Aim: to find the strain along [100] under uniaxial stress at which the density of ZrHfTiN3 (Imm2) reaches 8.81 g/cm³, within 0.01 g/cm³. Method: SevenNet-l3i5 calculations in SevenNet. Calculations can be carried out at the following settings only: -1.5, -0.75, 0, +0.75 and +1.5 %.

An initial run at 0 % returns 8.84 g/cm³. At this stage the result is too high, and stretching a crystal usually lowers its density. Setting +0.75 % is therefore run next. It gives 8.81 g/cm³. The value is within the tolerance, which ends the search after two runs.